Matching a required formation energy within a set of crystals that contain titanium

Which of 11 crystals that contain titanium has a formation energy of -0.60 eV/atom, within 0.06 eV/atom? This was determined by calculating the formation energy of one candidate at a time in UPET 0.3.1 with PET-OMat-S. The following table lists the previously calculated mean nearest-neighbour distance of each candidate.

\begin{tabular}{lrr}
\hline
candidate & structure & mean nearest-neighbour distance (Å) \\
\hline
Ti2TaC3 & Immm & 2.182 \\
Ti3IrSi4 & Pm & 2.491 \\
Ti6TaCu4Mo & I4/mmm & 2.693 \\
Zr2HfTiSi4Ge4 & C2 & 2.666 \\
Hf2Ti3C2N3 & R3m & 2.191 \\
TiAl8Ni3 & C222 & 2.509 \\
TiWSi2 & Pmc2\_1 & 2.489 \\
Hf3TiMo8 & P-4m2 & 2.801 \\
TiAl8Ag3 & C222 & 2.703 \\
ZrTi2Nb2N5 & Cm & 2.127 \\
Ti2CoNiGe2 & Pmn2\_1 & 2.449 \\
\hline
\end{tabular}

Previous results on crystals that contain titanium were used as a guide. For these, a larger mean nearest-neighbour distance has mostly been accompanied by a higher formation energy. A first calculation for TiWSi2 yields -0.39 eV/atom. The value is too high. A candidate with a smaller mean nearest-neighbour distance, Ti2CoNiGe2 at 2.449 Å, was calculated next and yields -0.64 eV/atom. The search therefore stops here, since this is the crystal that was sought.